The question was which of 8 crystals that contain yttrium had a maximum zone-centre phonon frequency without LO shift of 657.3 cm⁻¹, within 20.0 cm⁻¹. We calculated the maximum zone-centre phonon frequency without LO shift one candidate at a time, with PET-OMAD-S in UPET. The mean atomic mass did not need calculating. It was known for all candidates, as follows.

| candidate | structure | mean atomic mass (u) |
|---|---|---|
| YVO4 | I4_1/amd | 34.0 |
| YCd4SbO4 | P4/mmm | 72.4 |
| YInN2 | P3m1 | 57.9 |
| YMg2SbC | P4/mmm | 54.3 |
| YGa | Cmcm | 79.3 |
| Y2ScGaN4 | R-3m | 43.6 |
| YAl4GaN6 | P3m1 | 29.2 |
| LaY3Pt4Bi4 | Cm | 168.5 |

The choice followed earlier results for crystals that contain yttrium. In these, the maximum zone-centre phonon frequency without LO shift was mostly lower where the mean atomic mass was higher.

A first calculation on YVO4 gave a maximum zone-centre phonon frequency without LO shift of 888.7 cm⁻¹.

Too high. The next candidate needed a higher mean atomic mass. YCd4SbO4 had 72.4 u and gave 454.3 cm⁻¹.

From the last two results, a straight line pointed to a mean atomic mass near 54.5 u. We took YMg2SbC, whose mean atomic mass was 54.3 u. It gave 518.6 cm⁻¹.

Too low. The next candidate needed a lower mean atomic mass. Y2ScGaN4 had 43.6 u and gave 613.1 cm⁻¹.

The search ended without a match. The results so far and the search rule put the wanted mean atomic mass between 34.0 u and 43.6 u. No untried candidate lay in that range. The closest result was that of Y2ScGaN4, at 613.1 cm⁻¹.